Among 11 crystals of space group I422, one with a maximum zone-centre phonon frequency without LO shift of 225 cm⁻¹, within 9 cm⁻¹, was sought. Each candidate was calculated in turn with PET-OMAD-S in UPET.

Before the search, the bulk modulus of each candidate was already known from earlier calculations:

```
candidate  bulk modulus (GPa)
KNaAl2Te4               21.65
PtRhPb4                 83.61
HgRhPb4                 66.57
In4CuAg                 65.70
Na4MgCd                 13.65
Al4CuRh                114.55
ZnAl4Cu                 90.01
Na4MgCu                 15.34
Ta4BC                  258.03
Al4CuRu                 98.23
Al4CuAu                107.45
```

For crystals of space group I422, earlier results indicated that the maximum zone-centre phonon frequency without LO shift is mostly higher where the bulk modulus is higher. This was used to pick candidates.

The search began with Al4CuRu, whose maximum zone-centre phonon frequency without LO shift came out as 364 cm⁻¹. The result was above the target, and the next candidate was chosen with a lower bulk modulus. This was KNaAl2Te4 (21.65 GPa), which gave 332 cm⁻¹. Since the value was too high, Na4MgCd was calculated next, as its bulk modulus of 13.65 GPa was lower. The result was 228 cm⁻¹. This crystal satisfied the target within the tolerance, and no further candidates were checked.